Suppose we want the volume per atom of CdNiO2 (R-3m) to be 11.547 Å³, give or take 0.020 Å³. What biaxial strain in the (0001) plane is needed? Calculations with PET-OMat-S, using UPET, will tell us. We are limited to a fixed set of settings here, namely -1.2, 0, +1.2 and +2.4 %, so no other values can be chosen.

We begin at 0 %, which gives 11.387 Å³. With the value currently too low, we can use the fact that stretching a crystal usually gives it more volume. This points us to +1.2 %, which gives 11.548 Å³. That is close enough to the target of 11.547 Å³, and we can stop. If we interpolate between runs, the value would be exactly 11.547 Å³ at roughly +1.19 %.